### Crystals that contain phosphorus: finding a crystal by its bulk modulus

We have 10 crystals that contain phosphorus. We want one whose bulk modulus is 70.9 GPa, give or take 2.0 GPa. Candidates are calculated one by one with PBE in VASP. We start from known values. Earlier calculations give the mean nearest-neighbour distance listed here for each candidate.

<table>
<tr><th>candidate</th><th>structure</th><th>mean nearest-neighbour distance (Å)</th></tr>
<tr><td>In4Sb2AsP</td><td>P-42m</td><td>2.699</td></tr>
<tr><td>LiCdPO4</td><td>I-4</td><td>1.718</td></tr>
<tr><td>Rb2Na2PBr</td><td>P4mm</td><td>3.113</td></tr>
<tr><td>Al4SbAsP2</td><td>Cm</td><td>2.436</td></tr>
<tr><td>Ga4SbP3</td><td>P-43m</td><td>2.443</td></tr>
<tr><td>Al4As3P</td><td>I-42m</td><td>2.429</td></tr>
<tr><td>Al4GaP5</td><td>I-4</td><td>2.383</td></tr>
<tr><td>Al3GaP2N2</td><td>Pm</td><td>2.047</td></tr>
<tr><td>AlTlAsP</td><td>Pmm2</td><td>2.494</td></tr>
<tr><td>GaBP2</td><td>P3m1</td><td>2.090</td></tr>
</table>

Earlier work on crystals that contain phosphorus helps here. In those crystals, the bulk modulus mostly falls as the mean nearest-neighbour distance rises. So we pick candidates accordingly.

Start with Al4GaP5. The calculated bulk modulus is 81.5 GPa. That is too high. So we pick a crystal with a larger mean nearest-neighbour distance: AlTlAsP, whose mean nearest-neighbour distance is 2.494 Å. It gives 56.1 GPa. Drawing a straight line through the last two results suggests a mean nearest-neighbour distance of about 2.429 Å. Next is Al4As3P, which comes nearest with 2.429 Å. It returns 71.0 GPa. The search ends here. This crystal is the one.